Target: a Fermi velocity of 5.73 ×10⁵ m/s for MgSiAs2 (R-3m), within 0.05 ×10⁵ m/s. The setting varied is biaxial strain in the (0001) plane, and the Fermi velocity is calculated with rSCAN using VASP. Runs are available only at 0, +1, +2 and +3 %.

A first calculation at +3 % returns 5.54 ×10⁵ m/s. Too low at the extreme setting means every candidate left lies on one side of it. The next run uses +1 % and returns 6.08 ×10⁵ m/s. On a linear estimate the target lies at about +2.3 %. Running at the nearest available setting, +2 %, yields 5.74 ×10⁵ m/s. That is within tolerance of the target, so the search stops here.

Below is the complete list of runs, kept in the order they were performed.

| strain (%) | mean Fermi velocity (×10⁵ m/s) |
|---|---|
| 3 | 5.54 |
| 1 | 6.08 |
| 2 | 5.74 |